At what strain along [110] under uniaxial stress does FeSi (P2_13) get a volume per atom of 10.54 Å³, within 0.01 Å³? Calculations with PET-MAD-S 1.6+D3(BJ) in UPET 0.3.1 answer that. Settings other than -1.5, 0, +1.5 and +3 % could not be run, so only those values are covered.

A first run at +1.5 % yields 10.63 Å³.

Here the physics helps: stretching a crystal usually gives it more volume. With the current value too high, the search moves to -1.5 %, giving 10.46 Å³.

From a linear estimate through the last two runs, the target should be near -0.1 %. The closest available setting, 0 %, gives 10.55 Å³.

Close enough: the result is within tolerance, and three runs were needed in total.